**Picking from crystals that contain iodine the crystal closest to a target density of states near the Fermi level**

We look among 9 crystals that contain iodine for one whose density of states near the Fermi level is 0.41 states/eV per atom, to within 0.02 states/eV per atom. Each candidate is calculated separately with optB88-vdW in SIESTA 5.4.2. The geometries come from an earlier relaxation with rev-vdW-DF2, not from the method used for the values. Each candidate with its mean atomic mass, which we already have:

| candidate | structure | mean atomic mass (u) |
|---|---|---|
| MoAsI | P-6m2 | 99.3 |
| NbSbI | P-6m2 | 113.9 |
| RuAsI | P-6m2 | 101.0 |
| WAsI | P-6m2 | 128.6 |
| CrSbI | P-6m2 | 100.2 |
| Cr2SeI2O | Pmm2 | 75.5 |
| WSbI | P-6m2 | 144.2 |
| VAsI | P-6m2 | 84.3 |
| MoSbI | P-6m2 | 114.9 |

In earlier results for crystals that contain iodine, mean atomic mass and density of states near the Fermi level mostly rise together: a higher mean atomic mass, a higher density of states near the Fermi level. That tells us where to look. WSbI first. Its density of states near the Fermi level is 0.93 states/eV per atom. Since that is too high, we pick a crystal with a lower mean atomic mass, namely CrSbI at 100.2 u. It gives 0.76 states/eV per atom. Above target. Next is Cr2SeI2O, with a lower mean atomic mass of 75.5 u. Result: 0.42 states/eV per atom. That matches the target of 0.41 states/eV per atom, so this crystal is the one, found after three runs.